**Screening point defects in crystals that contain sulfur for a target change in volume per atom**

Which of 11 point defects in crystals that contain sulfur has a change in volume per atom of 1.7 %? A deviation of up to 0.1 % is accepted. The change in volume per atom is computed with PBE+D3(BJ) in VASP 6.6.1, for one crystal after another. The table below gives the known distance to the site's neighbours of each candidate. The values are taken from earlier calculations.

| candidate | crystal structure | defect | mean distance to neighbours (Å) |
|---|---|---|---|
| Mo3TeSe4S | Cm | Sb-doped, cell of 27 atoms | 2.71 |
| In2SeS | R3m | Br-doped, cell of 32 atoms | 2.88 |
| Mo4Se3S5 | P3m1 | Ta-doped, cell of 36 atoms | 2.44 |
| NbW3S8 | Pmm2 | Te-doped, cell of 24 atoms | 2.74 |
| Pt2TeSeS2 | Pm | As-doped, cell of 24 atoms | 2.55 |
| Ta2PdSe2S4 | Cm | 16.7% Hf | 2.63 |
| GeSeS | P3m1 | P-doped, cell of 27 atoms | 2.46 |
| ZrMoS4 | Pmmn | Lu-doped, cell of 24 atoms | 2.60 |
| TaMo3Se2S6 | Pm | 8.33% As | 2.59 |
| Al4SeS3 | P3m1 | As-doped, cell of 32 atoms | 2.48 |
| Ga3InSe3S | P3m1 | Si-doped, cell of 32 atoms | 2.38 |

For point defects in crystals that contain sulfur, earlier results show a trend. Where the distance to the site's neighbours is larger, the change in volume per atom is mostly larger. The choice of candidates follows this trend. Candidate one is Lu-doped ZrMoS4. It yields 0.7 %. The result lies below the target. The search moves to a larger distance to the site's neighbours. The next candidate is Sb-doped Mo3TeSe4S, with 2.71 Å. It yields -0.2 %. For Sb-doped Mo3TeSe4S, the value went the wrong way. The distance to the site's neighbours alone does not determine the result. The search goes on. Since the value is too low, the next crystal needs a larger distance to the site's neighbours. Br-doped In2SeS has a distance to the site's neighbours of 2.88 Å. Its calculated value is 1.7 %. This crystal is the one that was looked for. The search ends here.